# Band gap of GeBiTe3 (P-31m) as a function of number of layers

This search finds the number of layers that brings the band gap of GeBiTe3 (P-31m) to 0.85 eV, with a tolerance of 0.03 eV. All runs were done with r2SCAN+D3(BJ)-ATM in the unnamed plane-wave code. Keep in mind that the calculations are available at 1, 2, 3 and 4 layers and at no other settings.

The first run, at 4 layers, gives 0.78 eV. We began at the edge of the range of settings, and the value fell short. The search can only continue on the remaining side, and the next candidate is 2 layers, giving 1.00 eV. The runs at 2 layers and 4 layers fall on either side of the target. The next run, at 3 layers between them, yields 0.85 eV. That meets the target within the tolerance, which ends the search after three runs.